To find which of 11 crystals of space group C2/c has a formation energy of -2.607 eV/atom within 0.060 eV/atom, I calculated the candidates one by one with SevenNet-l3i5 in SevenNet.

The mean atomic mass of each candidate is already known and is listed in the following table.

```
candidate  mean atomic mass (u)
GdNbSe4                      94
CaSn2O5                      45
CaZnSi2O6                    26
AlAuO3                       54
TiSiGe                       50
TiGe2O6                      32
CaSi2O5                      22
Li2ZrO3                      26
CaPb2O5                      67
CaGe2O5                      33
MgZnSi2O6                    24
```

For crystals of space group C2/c, earlier calculations show that the formation energy mostly rises with the mean atomic mass: a higher mean atomic mass usually comes with a higher formation energy. This guided my choice.

The formation energy of AlAuO3, the first candidate, is -1.302 eV/atom.

Because this is too high, I picked CaSi2O5 next, with a lower mean atomic mass (22 u). The calculation yields -2.843 eV/atom.

To raise the result, I turned to CaZnSi2O6, which has a higher mean atomic mass of 26 u. Its result is -2.612 eV/atom.

This crystal is therefore the one I was looking for.